Calculations with AIREBO in LAMMPS are used to find the biaxial strain in the (111) plane at which C (diamond) has a volume per atom of 5.809 Å³, within 0.020 Å³. The workflow accepts -1.5, -0.75, 0, +0.75 and +1.5 % as settings and no others.

A first calculation at 0 % gives 5.624 Å³. It is known that stretching a crystal usually gives it more volume. As the value so far is too low, +0.75 % is the appropriate next setting. It yields 5.712 Å³. Drawing a straight line through the last two results puts the target near +1.58 %. The next run uses +1.5 % and gives 5.800 Å³. This value is close enough to the target, and the search stops here.

All runs from the steps above are collected in the following table in chronological order.

```
strain (%)  volume per atom (Å³)
0                          5.624
0.75                       5.712
1.5                        5.800
```